### Search among films with (110) faces for a wanted band gap

This search went through 9 films with (110) faces to find one with a band gap of 1.4 eV, within 0.1 eV, with the band gap obtained for each candidate in turn from r2SCAN+rVV10 calculations in the unnamed code.

Before the search began, we collected the mean nearest-neighbour distance of each candidate from earlier calculations, as shown in the table.

```
candidate      crystal structure    film  mean nearest-neighbour distance (Å)
Nb8In(110)                I4/mmm   6.9 Å                                2.785
Ta2Ni3(110)               P4/nmm   6.6 Å                                2.487
Ti3Pb2O8(110)               C2/m  10.6 Å                                1.938
YPO4(110)               I4_1/amd   4.9 Å                                1.664
PbSe(110)              rock salt  13.2 Å                                2.878
ScN(110)             zinc blende  10.3 Å                                2.056
GaP(110)             zinc blende  11.7 Å                                2.333
Cu(110)                      fcc   8.8 Å                                2.461
MgSiO3(110)                 Cmcm   7.7 Å                                1.760
```

We used a trend seen in earlier results for films with (110) faces: a larger mean nearest-neighbour distance mostly went with a smaller band gap.

The calculation for the first candidate, Ta2Ni3(110), gave 0.0 eV.

The value fell short of the target, so the search turned to a crystal with a smaller mean nearest-neighbour distance, Ti3Pb2O8(110) at 1.938 Å. The result was 2.7 eV.

A straight line through the last two results put the target at a mean nearest-neighbour distance of about 2.202 Å. Of the candidates left, GaP(110) came nearest, at 2.333 Å, and it gave 1.4 eV.

This crystal met the requirement, and no further candidates were checked.